Control of the lattice parameter b of Al7As4P3 (C2) by the share of As replaced by Sb

Calculations with PET-OMat-S in UPET are used to find the share of As replaced by Sb that brings the lattice parameter b of Al7As4P3 (C2) to 5.629 Å, within 0.010 Å. Calculations are available only at the following settings: 0, 25, 50, 75 and 100 %.

The search begins at 25 %, with a result of 5.702 Å. This is too high, and one run does not show which way to go. A second run at 50 % gives 5.776 Å. By a linear estimate, the target lies at about 0 %. The next run uses the nearest available setting, 0 %, and gives 5.631 Å. The target of 5.629 Å is thus met within the tolerance, and the search stops here.

The following table gives every run in order of execution.

| share replaced (%) | b (Å) |
|---|---|
| 25 | 5.702 |
| 50 | 5.776 |
| 0 | 5.631 |